Selecting among crystals of space group P1 by formation energy

Among 14 crystals of space group P1, the search looks for one with a formation energy of -0.81 eV/atom, within 0.10 eV/atom. Each candidate is calculated separately with LDA in CP2K.

Earlier calculations provide the mean nearest-neighbour distance for the candidates as follows.

```
candidate	mean nearest-neighbour distance (Å)
SiGe	2.368
Ga4In2Sb3AsP2	2.450
Al3InB2N6	1.669
ScTiInSiO7	1.768
Mo3Se2S4	2.411
Si3GeN4O2	1.669
AlGa2InSb3P	2.519
ScInSiSnO7	1.806
Cd2GeSnAs4	2.488
Ga4In2SbAs3P2	2.418
Al10GaInP6N6	2.051
GeSeS	2.258
Si2Se3S	2.204
Mg3ZnSi2Ge2N8	1.836
```

Earlier results for crystals of space group P1 show that those with a larger mean nearest-neighbour distance mostly have a higher formation energy. The search uses this to choose the next candidate.

The search starts with Ga4In2Sb3AsP2, which gives -0.21 eV/atom.

To lower the result, the search moves to a smaller mean nearest-neighbour distance, choosing GeSeS (2.258 Å). Its result is -0.31 eV/atom.

Since the value is above the target, a crystal with a smaller mean nearest-neighbour distance is chosen next. This is Al10GaInP6N6, at 2.051 Å, and it gives -0.77 eV/atom.

This crystal meets the target of -0.81 eV/atom, found after three runs.